**Identifying crystals that contain magnesium with a target minimum direct gap**

The aim is to identify, from 17 crystals that contain magnesium, a crystal whose minimum direct gap equals 2.965 eV with a tolerance of 0.100 eV. Candidates are calculated one after another with HSE06@PBE in GPAW 26.7.0. Prior to these calculations, all structures were relaxed using PBE.

The table below lists the previously known mean atomic mass of each candidate.

| candidate | mean atomic mass (u) |
|---|---|
| MgZn5O6 (P3m1) | 37.3 |
| MgMoPb2O6 (I4/m) | 63.1 |
| Mg2SnO4 (Pbam) | 33.0 |
| MgCd2TeSe2 (P3m1) | 89.1 |
| Li2MgNb2O7 (I4/mmm) | 28.0 |
| MgHgW2O8 (P2) | 60.0 |
| MgZrSeC (P3m1) | 51.6 |
| Mg2AsI (R3m) | 62.6 |
| Mg2CdHgTe4 (Cm) | 109.0 |
| LiMgAs (half-Heusler) | 35.4 |
| Mg2CdO3 (P-3m1) | 34.8 |
| Mg3Zn5Te8 (Pm) | 88.8 |
| MgF2 (rutile) | 20.8 |
| Mg3Zn4CdTe8 (Pm) | 91.7 |
| Mg4SiSnO8 (P2/m) | 26.6 |
| MgZn3O4 (P-43m) | 35.6 |
| MgBe2Pb2S5 (C2/m) | 61.7 |

Among crystals that contain magnesium, previous calculations show that a higher mean atomic mass generally accompanies a smaller minimum direct gap. The selection is informed by this correlation.

The search starts with Mg2CdHgTe4, yielding 1.612 eV. Since the result lies below the target, the next candidate should have a lower mean atomic mass. The choice is Mg3Zn5Te8 (88.8 u), giving 2.204 eV. A linear estimate from the last two results suggests that the target corresponds to a mean atomic mass near 62.8 u. The nearest remaining candidate is Mg2AsI, with 62.6 u, which yields 1.449 eV. Mg2AsI does not follow the expected trend, as its result lies further from the target. Evidently the mean atomic mass is not decisive on its own, and further candidates are calculated. With the value too low, a lower mean atomic mass is sought, and MgZn3O4 (35.6 u) is selected. It returns 2.981 eV. This crystal therefore meets the criterion of 2.965 eV, and the search concludes after four runs.